Using r2SCAN+D3(BJ) in VASP, we look for the pressure at which the volume per atom of TaPt2Te6 (C2/m) comes to 25.7 Å³, with a tolerance of 0.1 Å³. The calculations are possible at 0, 1.5, 3 and 4.5 GPa and at no other setting.

The search starts at 0 GPa, where the result is 26.8 Å³.

The current value is too high, and pressure lowers the volume per atom. The next setting is therefore 3 GPa. It returns 25.1 Å³.

A linear estimate from the last two points puts the target at about 1.9 GPa. The closest setting available is 1.5 GPa, and it yields 25.8 Å³.

The search stops here, with three runs in total, because this value matches 25.7 Å³ closely enough.